### Identification of a crystal with the required effective hole mass among crystals that contain silicon

Sought is the crystal among 10 crystals that contain silicon with an effective hole mass of 1.31 mₑ, within 0.08 mₑ. The effective hole mass is calculated one candidate at a time with r2SCAN+D3(BJ) in VASP 6.6.1. Prior to these calculations, the structures had been relaxed with PBEsol. Values of band gap already calculated for the candidates are collected in the following table.

| candidate | structure | band gap (eV) |
|---|---|---|
| Li4SiO4 | Cmcm | 6.1 |
| SiGeP2O | Cc | 1.3 |
| SiGeAs2O | Cc | 1.0 |
| SiGe4SnN8 | C2/m | 2.0 |
| SiGe2SnO8 | Imm2 | 2.5 |
| SiSnC2O8 | Imm2 | 3.0 |
| Mg2SiGeO6 | R3 | 5.5 |
| Si5PbC6 | P3m1 | 0.5 |
| Si2GeSnO8 | Immm | 3.2 |
| SiGeSn2O8 | Cmm2 | 2.1 |

For crystals that contain silicon, earlier calculations indicate that the effective hole mass is mostly larger where the band gap is larger. Candidates are selected with this in mind. SiSnC2O8 is calculated first, giving 2.60 mₑ. Too high. A smaller band gap is chosen next, that of SiGeAs2O (1.0 eV), which yields 0.52 mₑ. A straight line through the last two results puts the target at a band gap of about 1.8 eV. SiGe4SnN8 comes nearest among those left (2.0 eV) and gives 0.78 mₑ. The result is too low. SiGe2SnO8, whose band gap is larger at 2.5 eV, follows and gives 1.35 mₑ. This crystal is therefore the one that was sought, and the search ends.